Target: bulk modulus of 92 GPa, within 4 GPa, among 11 crystals of space group R3m that contain carbon. Method PET-OMat-S, program UPET 0.3.1, one candidate per run.

Values of formation energy for the candidates are known from earlier calculations and are given in the following table.

<table>
<tr><th>candidate</th><th>formation energy (eV/atom)</th></tr>
<tr><td>ZrTaSiC</td><td>−0.587</td></tr>
<tr><td>GaMo2C</td><td>−0.152</td></tr>
<tr><td>ZrNbSiC</td><td>−0.578</td></tr>
<tr><td>TiNbMoC2</td><td>−0.529</td></tr>
<tr><td>Si8GeC</td><td>0.194</td></tr>
<tr><td>ZrVSiC</td><td>−0.514</td></tr>
<tr><td>HfWSiC</td><td>−0.303</td></tr>
<tr><td>WSi4C5</td><td>−0.033</td></tr>
<tr><td>ZrHf3CN3</td><td>−1.631</td></tr>
<tr><td>TiMoCN</td><td>−0.757</td></tr>
<tr><td>HfTi4C2N3</td><td>−1.432</td></tr>
</table>

Earlier results for crystals of space group R3m that contain carbon show that those with a higher formation energy mostly have a lower bulk modulus. This trend, which holds for crystals of space group R3m that contain carbon, was used to guide the choice. The first candidate is ZrNbSiC. Its bulk modulus comes out as 156 GPa. Too high. Next is WSi4C5, whose formation energy is higher (−0.033 eV/atom). Result: 213 GPa. Departure from the rule of thumb at WSi4C5: the result moved away from the target. More than the formation energy is involved. The search is continued. Since the result is too high, Si8GeC follows, its formation energy being higher at 0.194 eV/atom. It gives 90 GPa. With this result the search ends, since this crystal is the one being looked for.